The question here is at which strain along [0001] under uniaxial stress the uniaxial stress of TiSnPb2O6 (R3m) reaches 1.1 GPa, within 0.3 GPa. We answer it with PET-OMat-S calculations in UPET. Only a fixed set of settings is available for runs, namely -1.6, -0.8, +0.8 and +1.6 %.

We start at +1.6 % and get 2.5 GPa. So far the result is too high. The physics helps here: more stretching needs more tensile stress. Following that, we go to +0.8 %, which gives 1.2 GPa. This is close enough to the target of 1.1 GPa, which ends the search after two runs.